# Tuning the band gap of Si2Ge (Cm) by pressure

The task is to find the pressure at which Si2Ge (Cm) has a band gap of 0.30 eV, within 0.01 eV. The runs use PBE in GPAW 26.7.0. The set of possible settings is fixed. It consists of 0, 2, 4 and 6 GPa.

A first calculation at 0 GPa yields 0.43 eV. The first run used a setting at one end of the range. Its result was too high. Only settings on one side remain. The next run uses 2 GPa and gives 0.39 eV. By a linear estimate the target lies near 6.5 GPa. The nearest setting available is 6 GPa. Result: 0.31 eV. The target was 0.30 eV. This result is within the tolerance, so the search ends.